For SrCaTi2O6 (I-42m), the pressure that gives a band gap of 2.29 eV, within 0.01 eV, is sought with PBEsol calculations in Quantum ESPRESSO 7.5. Available settings for runs: 0, 2, 4 and 6 GPa, and none in between.

The search starts at 0 GPa and gets 2.26 eV. The first run used the extreme setting and gave a value that is too low, so only settings on one side remain. The next is 4 GPa, which gives 2.33 eV. A straight line through the last two runs reaches the target at about 1.7 GPa. The nearest available setting, 2 GPa, gives 2.30 eV. That meets the target of 2.29 eV within tolerance. The search stops here, after three runs.